For GeSe (single layer), we search for the strain along a shortest lattice vector under uniaxial stress that yields an ionisation energy of 4.37 eV within 0.01 eV, running WC calculations in Quantum ESPRESSO. The crystal structures rest on a relaxation with PBEsol, carried out before the present calculations. Runs are available at 0, +0.8, +1.6 and +2.4 % and at no other settings.

Starting at 0 %, we find 4.31 eV. The initial run, at the extreme setting, undershoots. Since nothing lies further out, the search continues inward with +0.8 %, which returns 4.37 eV. This meets the target of 4.37 eV within the tolerance, so no further runs are needed.